At which share of Al replaced by Ga does the film height of Al2TeSe (single layer) come to 5.01 Å, within 0.01 Å? We answer this with LDA calculations in SIESTA 5.4.2. Calculations are available only at 0, 33.3, 50, 83.3 and 100 %.

At 33.3 %, the first calculation yields 4.95 Å. A single run leaves the direction open, and the value is below the target. We therefore calculate at 83.3 % as well and obtain 4.89 Å. The change went the wrong way. Reversing to 0 % gives 5.01 Å. The target of 5.01 Å is thus met within the tolerance, and the search stops here.